Looking for the biaxial strain in the (0001) plane that gives Cu3Au3Sn5Bi (P3m1) a density of 10.335 g/cm³ (within 0.020 g/cm³). Using PET-OMAD-S in UPET. Settings are limited to 0, +0.8, +1.6 and +2.4 %. Other values cannot be run.

At 0 % the value is 10.547 g/cm³. +0.8 % is next, because stretching a crystal usually lowers its density and the value so far is too high. It gives 10.446 g/cm³. A line through the last two points hits the target near +1.68 %. Closest option is +1.6 %. Got 10.342 g/cm³. That is within the tolerance. We stop here.